At which biaxial strain in the (0001) plane does BaSr2MgGe2O8 (P-3m1) attain a minimum direct gap of 5.464 eV, within 0.006 eV? r2SCANh calculations in the unnamed plane-wave code address this. Prior to these calculations, the geometries were relaxed using PBE. The accessible settings are limited to -4.5, -3, -1.5 and 0 %.

The first run, at 0 %, gives 5.321 eV. An initial calculation at the limit of the range gave a value below the target. Only settings in one direction are therefore left, and -3 % follows with 5.451 eV.

Moving further in the same direction, we run at -4.5 % and obtain 5.479 eV. The search ends without a match. Results for -4.5 % and -3 %, which are adjacent settings, bracket the target of 5.464 eV, but both fall outside the tolerance. Of the two, -3 % comes closest at 5.451 eV. Linear interpolation places the target near -3.7 %.